The question in this section is which of 10 films that contain copper has an electron affinity of 1.61 eV, to within 0.10 eV. The electron affinity was calculated one candidate at a time with PBEsol in GPAW 26.7.0.

The table below lists the band gap of each candidate, taken from earlier calculations.

| candidate | crystal structure | film | band gap (eV) |
|---|---|---|---|
| LaCuO2(11-20) | R-3m | 9.5 Å | 1.9 |
| CuBS2(110) | I-42d | 3.5 Å | 2.1 |
| Cu4Ag2S3(001) | – | 8 Å, Ag at the surface | 0.6 |
| InCuO2(11-20) | P6_3/mmc | 6.6 Å | 0.4 |
| MgCu2O3(100) | Pmmn | 8.0 Å | 0.2 |
| Cs4CuRhC4(11-20) | P-3m1 | 11.2 Å | 0.9 |
| CuSbS2(100) | Pnma | 9.0 Å | 0.3 |
| YCuO2(11-20) | R-3m | 5.3 Å | 1.6 |
| Al2CuSiN4(11-20) | P-6m2 | 6.3 Å | 0.4 |
| InCuTeS(11-20) | R3m | 8.4 Å | 0.2 |

Among films that contain copper, previous results show that the electron affinity is mostly smaller where the band gap is larger, so the choice was guided by the band gap. First, Cu4Ag2S3(001) was calculated, and the result is 3.39 eV. Since the result is too high, I moved to YCuO2(11-20), whose band gap is larger at 1.6 eV, and this gives 1.85 eV. Based on a straight line through the last two results, the band gap needed is about 1.8 eV. The closest remaining candidate is LaCuO2(11-20) (1.9 eV), giving 1.57 eV. This is within the tolerance, so this crystal is the one that was being looked for.